Aim: the share of S replaced by Te that brings the mean nearest-neighbour distance of Sn2SeS3 (Cm) to 2.652 Å, within 0.010 Å. Method: PBE+D3(BJ) in GPAW. The protocol allows runs at 0, 33.3, 66.7 and 100 % and at no other settings.

Run 1 is at 0 %. It gives 2.602 Å. 66.7 % is my second choice: the first run sat at one end of the available settings and returned a value that was too low, so the remaining options all lie on one side. The run with 66.7 % gives 2.763 Å. A straight line through the last two runs reaches the target at about 21 %. The nearest available setting is 33.3 %, which gives 2.658 Å. This is within the tolerance, so I stop here.